## Locating the biaxial strain in the (0001) plane at which AlGa3InSb5 (R3m) attains a target mean nearest-neighbour distance

This search seeks the biaxial strain in the (0001) plane for which AlGa3InSb5 (R3m) has a mean nearest-neighbour distance of 2.712 Å, with a tolerance of 0.001 Å. Each run is a PBE calculation performed in VASP 6.6.1. Within this study, a crystal can be evaluated at -2, -1, 0, +1 and +2 % only.

At +2 %, the initial calculation yields 2.717 Å. The result up to this point is too high. Given that stretching a crystal usually moves its atoms apart, the setting 0 % is examined next. It gives 2.708 Å. A linear estimate from the two latest runs gives approximately +0.9 %. The nearest available setting is +1 %, where the result is 2.712 Å. The target of 2.712 Å is thereby met within the tolerance, and the search stops here.

All runs of this study are tabulated below in the order of their execution.

```
strain (%)	mean nearest-neighbour distance (Å)
2	2.717
0	2.708
1	2.712
```